### Which biaxial strain in the (001) plane gives Ta2AsP (Imm2) the volume per atom we want?

At which biaxial strain in the (001) plane does the volume per atom of Ta2AsP (Imm2) reach 16.60 Å³, to within 0.02 Å³? Calculations with PBE in GPAW can answer that. The calculations can only be run at a fixed set of settings: -3, -2, -1 and 0 %.

Starting at 0 %, the calculation gives 16.77 Å³. It is well established that stretching a crystal usually gives it more volume. Given that the current value is too high, -1 % is the natural next choice, and it yields 16.61 Å³. This lands close enough to the target of 16.60 Å³, and the search stops there.